**A target minimum direct gap among crystals that contain carbon**

We look for a crystal with a minimum direct gap of 3.14 eV, give or take 0.30 eV, among 11 crystals that contain carbon. Each candidate is calculated in turn with HSE06@PBE in GPAW. Structural relaxation was done beforehand with PBEsol.

The table below lists the mean atomic mass of each candidate, which is already known.

```
candidate,structure,mean atomic mass (u)
SiC2N4,Pm,15.45
RbCSN,Pbcm,35.89
SiCO4,Cmmm,17.35
Sr2Li2TeC,Pmn2_1,54.79
Al2CS,R3m,24.51
Na2PdC2,P-3m1,35.28
Ge3SnC4,P3m1,48.08
SiCO4,P2,17.35
RbC2N3,Pbcm,25.25
Si5Ge2C3,C2,32.17
CO2,P6_422,14.67
```

In crystals that contain carbon, as earlier results show, the minimum direct gap mostly decreases as the mean atomic mass becomes higher. This served as our guide in the search.

The first candidate is RbCSN, and its minimum direct gap comes out as 5.27 eV.

To bring the value down, we take Ge3SnC4, which has a higher mean atomic mass (48.08 u). This gives 3.16 eV.

Since this crystal meets the target, we stop here.